### Pressure needed for a chosen bulk modulus in LiNbO3 (R3c)

The aim here is to find the pressure at which LiNbO3 (R3c) has a bulk modulus of 128.68 GPa, give or take 3.00 GPa. Each run uses PET-OMAD-S in UPET 0.3.1. The available settings are limited to 0, 4, 8 and 16 GPa.

First up is 16 GPa, giving 169.20 GPa. Run one used an extreme setting, and its value was too high. That leaves settings on one side only, and 8 GPa comes next, giving 144.64 GPa. A linear estimate from the last two runs points to about 2.8 GPa. The closest setting we can use is 4 GPa, and it gives 128.45 GPa. Close enough to 128.68 GPa, so no further runs are needed.

The table below lists every run described above, in the order in which it was made.

```
pressure (GPa)	bulk modulus (GPa)
16	169.20
8	144.64
4	128.45
```